Question: at what pressure does the mean nearest-neighbour distance of AlBP2 (P-4m2) reach 2.0635 Å, within 0.0050 Å? I answered this with PBE+D3(BJ) calculations in VASP. Only 0, 5, 10, 15 and 20 GPa can be run, and nothing in between.

At 0 GPa the result is 2.1042 Å.

The last value is too high, and pressure usually brings the atoms closer together. The next setting is therefore 10 GPa, with a result of 2.0504 Å.

Since 0 GPa and 10 GPa bracket the target, I ran 5 GPa in between. Result: 2.0753 Å.

No setting hits the target. 5 GPa and 10 GPa are neighbours and bracket 2.0635 Å, but neither result is within the tolerance. The closest is 5 GPa, at 2.0753 Å. Linear interpolation between the two puts the target at about 7.4 GPa.